This section follows a search for the share of Al replaced by Ge at which the maximum zone-centre vibration frequency of AlNi (CsCl type) equals 357 cm⁻¹ within 2 cm⁻¹, using r2SCAN in the unnamed plane-wave code. The calculations can only be run at the following settings: 0, 25, 50, 75 and 100 %.

The first run, at 0 %, gives 363 cm⁻¹. Since the first run, made at the end of the range, gave a value that was too high, every setting that could lower it lies on the same side. We take 25 % next and find 358 cm⁻¹. Since this lies within the tolerance, no further runs are needed. In total the search took two runs.